### Tuning the mean nearest-neighbour distance of Si2SnO6 (C2) through the pressure

The target is a mean nearest-neighbour distance of 1.6497 Å for Si2SnO6 (C2). A deviation of up to 0.0005 Å is acceptable. We change the pressure and calculate with LDA in VASP. Keep in mind that only a few settings are available. They are 0, 4, 8 and 16 GPa.

At 0 GPa, the first calculation yields 1.6541 Å. The current value is too high. Here the physics helps, since pressure usually brings the atoms closer together. The next setting is therefore 4 GPa. It gives 1.6499 Å. This value lies within the tolerance. The search ends after two runs.